The aim of this search is to find which of 16 crystals of space group Pmma has a mean nearest-neighbour distance of 1.54 Å, within 0.04 Å. The mean nearest-neighbour distance is calculated with rev-vdW-DF2 in VASP for one candidate at a time.

The following table gives the mean atomic mass of each candidate, which is known beforehand.

```
candidate,mean atomic mass (u)
MoSnS4,57.15
SiSn,73.40
AlBP2,24.93
MgCl2,31.74
GeH4,15.33
InBN2,38.41
GaAlN2,31.18
ZnPbO2,76.14
CuSnO3,46.05
VMoTe4,109.55
ReSnS4,72.19
ScBSb2,74.82
GaBN2,27.14
SnPbO2,89.48
CuGeO3,36.83
InBSb2,92.29
```

The choice was guided by a trend seen in earlier results for crystals of space group Pmma, namely that a higher mean atomic mass mostly comes with a larger mean nearest-neighbour distance.

The search begins with VMoTe4, for which the calculation gives 2.69 Å.

This is too high, so a crystal with a lower mean atomic mass is tried next: CuGeO3, whose mean atomic mass is 36.83 u. It gives 1.81 Å.

Since the result lies above the target, the next candidate should have a lower mean atomic mass. This is GeH4, with 15.33 u, and its calculation gives 1.08 Å.

The last two results define a straight line that reaches the target at a mean atomic mass of about 28.88 u. Of the candidates not yet calculated, GaBN2 (27.14 u) is closest, and its result is 1.55 Å.

With this result the search is complete: this crystal is the one that was looked for, and it took four runs to find it.